**Finding the biaxial strain in the (10-10) plane that gives Al4SbAs3 (R3m) a chosen density**

The question was at which biaxial strain in the (10-10) plane the density of Al4SbAs3 (R3m) reached 3.86 g/cm³, within 0.01 g/cm³. We answered it with PBEsol calculations in VASP. The available settings were 0, +1.2, +2.4 and +3.6 %. No others could be used.

The first run was at +1.2 %. It gave 3.80 g/cm³.

So far the result was too low. It is known that stretching a crystal usually lowers its density. That pointed to 0 % as the next setting. The run gave 3.86 g/cm³.

The result was close enough to the target of 3.86 g/cm³. The search ended after two runs.